Goal: an in-plane stress of -3.781 GPa (within 0.700 GPa) for Co3Pt2 (P-3m1), reached by changing the biaxial strain in the (0001) plane. Calculations were done with SOGGA11 in VASP. The possible settings were -1.5, -0.75, +0.75 and +1.5 %, and runs were restricted to these.

A first run was made at -1.5 % and gave -7.887 GPa. Because more stretching needs more tensile stress and the last result was too low, the next setting followed directly: +0.75 %. Its run gave 3.276 GPa. Drawing a straight line through the last two results put the target near -0.67 %. The closest setting we could use was -0.75 %. It gave -3.733 GPa. It lay within the tolerance, and the search stopped there.